Among 12 crystals of space group Pmmm, we look for a formation energy of -1.0230 eV/atom, within 0.1000 eV/atom. Calculations with PBE in VASP handle one candidate at a time.

The following table shows the mean nearest-neighbour distance of each candidate. These values come from earlier calculations.

| candidate | mean nearest-neighbour distance (Å) |
|---|---|
| NbVO4 | 1.9927 |
| NbWMo6 | 2.7460 |
| HfTi3 | 2.8834 |
| Fe2Co3Au3 | 2.6235 |
| YAl2N3 | 2.1547 |
| Sc2AlInN4 | 2.1720 |
| ZrHf3C3O | 2.2872 |
| TiGeO4 | 1.9303 |
| InCuAgPt | 2.8068 |
| Ti4Al2BiSb | 2.8507 |
| HfTiWMoO8 | 2.0183 |
| Ta2CuAu | 2.7888 |

Among crystals of space group Pmmm, a larger mean nearest-neighbour distance usually goes with a higher formation energy. The search uses this as a guide.

The first calculation is for Fe2Co3Au3. It yields 0.1375 eV/atom. That is too high, so the next candidate should have a smaller mean nearest-neighbour distance. The choice is Sc2AlInN4, whose mean nearest-neighbour distance is 2.1720 Å. It gives -1.0666 eV/atom. This crystal is the one the search was looking for.